To identify which of 9 crystals that contain copper reaches a density of 5.918 g/cm³ within 0.200 g/cm³, the density is calculated candidate by candidate with PBEsol as implemented in VASP.

Each candidate's mean atomic mass, already known, is given in the table below.

| candidate | mean atomic mass (u) |
|---|---|
| Ti3Cu2Mo (P4/mmm) | 61 |
| CoCu3 (I4/mmm) | 62 |
| In5Ni6Cu (Pmm2) | 82 |
| Cu2NCl (P3m1) | 44 |
| Cu3Pd3Sn2 (P-6m2) | 93 |
| TiCo3Cu4 (P3m1) | 60 |
| Cr2CuS4 (I4_1/amd) | 42 |
| InCuO2 (R-3m) | 53 |
| Cu4NF (P-43m) | 48 |

Earlier results for crystals that contain copper show that those with a higher mean atomic mass mostly have a higher density. This trend was used to guide the choice of candidates.

The first candidate is TiCo3Cu4, for which a density of 8.649 g/cm³ is obtained. The value is too high, and Cr2CuS4, having a lower mean atomic mass of 42 u, is therefore examined. It gives 4.328 g/cm³. A straight-line estimate through the latest two results gives a mean atomic mass of about 49 u. Of the candidates not yet calculated, Cu4NF lies nearest, at 48 u, and yields 5.912 g/cm³. The target of 5.918 g/cm³ is reached within the tolerance, and the search was completed after three runs with this crystal.